Finding the pressure that gives Hf2WSiO8 (Pm) a set volume per atom

We look for the pressure that brings the volume per atom of Hf2WSiO8 (Pm) to 10.75 Å³, to within 0.01 Å³, with PET-OMAD-S calculations run in UPET. Runs can be done only at 0, 1.5, 3 and 4.5 GPa.

Starting point: 4.5 GPa, giving 10.73 Å³.

The value so far is too low. Since pressure lowers the volume per atom, the next setting is 1.5 GPa, which gives 10.86 Å³.

With the target bracketed by 1.5 GPa and 4.5 GPa, the next setting is 3 GPa, which gives 10.79 Å³.

Between the neighbouring settings 3 GPa and 4.5 GPa the result passes 10.75 Å³, yet both miss the tolerance. The nearer is 4.5 GPa at 10.73 Å³, and interpolating between them gives roughly 4.0 GPa.